This page records a search for the strain along [010] under uniaxial stress that brings the band gap of BaSbCl (Cc) to 0.83 eV (tolerance 0.01 eV), using GLLB-SC in GPAW 26.7.0. Before these calculations, the structures had been relaxed with PBE. I have 0, +0.5, +1 and +1.5 % to choose from when setting up runs, and nothing in between.

The first run, at 0 %, gives 0.72 eV. Since the starting setting was already an extreme one and the result was too low, I could only move in one direction. The next run, with +1 %, gives 0.75 eV.

Right direction, not far enough yet. Next is +1.5 %, giving 0.83 eV. The target of 0.83 eV is met within the tolerance, and the search stops.